**A target band gap among crystals that contain tin**

Here we search 12 crystals that contain tin for one whose band gap comes to 1.30 eV within 0.10 eV. Calculations with optB88-vdW in VASP 6.6.1 are run for one candidate at a time. The structures themselves come from an earlier relaxation with PBEsol, not from the method used for the properties. For each candidate we already know the mean atomic mass, as the following table shows.

```
candidate	structure	mean atomic mass (u)
SnO2	Pbcn	50.2
Zr2SnPbO6	P4/mmm	60.4
CdSnTe2	R-3m	121.6
TaSi2SnC2	Imm2	63.3
In4Sn3Pb	I-42m	127.8
AuSn2Sb2	Aea2	135.6
SiSn3O8	C2/m	42.7
BaSn2PbO6	P4/mmm	67.8
SrTiSnPbO6	P4/mmm	55.7
Zr2HfSnO8	P-1	50.6
In2SnPb	I-42d	138.9
Ca2ZrSnO6	I4/m	38.6
```

To choose among the candidates, we relied on a trend seen in earlier results for crystals that contain tin: a higher mean atomic mass mostly goes with a smaller band gap.

We start with In4Sn3Pb. Its band gap is 0.00 eV. The result is below the target. Following the rule of thumb, we turn to a lower mean atomic mass and try BaSn2PbO6 (67.8 u), which gives 1.23 eV. That matches the target of 1.30 eV, and so this crystal is the one sought. The search took two runs in total.